This section describes a search: at which pressure does the volume per atom of NaCl (rock salt) come to 19.5 Å³, within 0.2 Å³? The calculations were done with PBE, using VASP. For this question the available settings are 0, 2, 4, 6 and 8 GPa. Intermediate values cannot be run.

The search begins at 0 GPa, with a result of 23.0 Å³. The result so far is too high, and pressure lowers the volume per atom. On that basis the search continues with 2 GPa, which returns 21.4 Å³. Following a straight line through the last two runs leads to roughly 4.4 GPa. The closest available setting, 4 GPa, yields 20.3 Å³. A linear estimate from the last two runs puts the target near 5.5 GPa. We run at 6 GPa, the closest setting available, and get 19.4 Å³. This is within the tolerance, so the search ends here.